Calculations with PET-OMAD-S in UPET are used to establish the pressure that gives HfTi2NbSi4 (Pmmm) a lattice parameter a of 3.579 Å, to within 0.001 Å. Runs are limited to the following settings: 0, 2.5, 5 and 7.5 GPa.

At 0 GPa, a value of 3.586 Å is obtained. Because pressure usually shortens the lattice parameters, a value that is too high indicates on which side the search should continue. Accordingly, 5 GPa is tried next, and 3.580 Å is obtained. The result agrees with the target, 3.579 Å, to within the tolerance. The search is therefore stopped.